Target: effective hole mass = 0.26 mₑ ± 0.04 mₑ. Candidates: 14 crystals that contain tin. Method: r2SCAN in the unnamed code, one candidate per run. Structures: relaxed with rVV10 prior to these calculations. For each candidate, the minimum direct gap is available from earlier calculations. The values are these:

| candidate | minimum direct gap (eV) |
|---|---|
| GeSn3O4 (P4mm) | 1.94 |
| Sn2S3 (Pnma) | 0.77 |
| Ge3SnSe2S2 (Pm) | 1.29 |
| HfGe3Sn2O9 (P4mm) | 2.46 |
| ZrSn3Se8 (P-3m1) | 1.05 |
| Ge7SnSe7S (Pm) | 1.03 |
| GeSnS2 (Pmc2_1) | 1.55 |
| Ge3SnTeSe3 (Pm) | 0.91 |
| Ge4SnTe4S (R3m) | 0.86 |
| MgSn3O4 (P4mm) | 2.14 |
| GeSnF4 (P2_1) | 4.56 |
| ZnSn3O4 (P4mm) | 1.97 |
| CdSn3O4 (P4mm) | 1.53 |
| GeSnS2 (Pmn2_1) | 1.42 |

Among crystals that contain tin, a larger minimum direct gap has in earlier results mostly gone with a larger effective hole mass. The choice of candidates follows this rule. The first candidate is GeSnF4, with an effective hole mass of 2.65 mₑ. Too high. Next: Ge4SnTe4S, with a smaller minimum direct gap (0.86 eV). Result: 0.23 mₑ. With this result the crystal matches the target of 0.26 mₑ within the tolerance, and the search stops.